The search covers 10 crystals of space group Im-3m. Target: a minimum direct gap of 3.53 eV, within 0.09 eV. Each run is one PBEsol calculation in VASP for one candidate. From earlier calculations, the volume per atom of each candidate is known:

| candidate | volume per atom (Å³) |
|---|---|
| K4Br3Cl | 29.48 |
| Cs4GePb3Br12 | 38.55 |
| Cs4CdPb3Br12 | 38.54 |
| Cs4CaPb3Br12 | 39.50 |
| Rb4Br3Cl | 32.80 |
| Cs3RbI4 | 44.94 |
| La3YAl4O12 | 10.53 |
| Cs3RbBr4 | 37.37 |
| Cs3RbF4 | 22.24 |
| Cs4Br3Cl | 37.25 |

We use a trend from earlier results. In crystals of space group Im-3m, the minimum direct gap is mostly smaller when the volume per atom is larger.

First candidate: Cs3RbBr4. Result: 4.18 eV. The result is above the target. Next: a crystal with a larger volume per atom, namely Cs3RbI4 (44.94 Å³). Result: 3.50 eV. The result is within the tolerance of the target. We have found the crystal.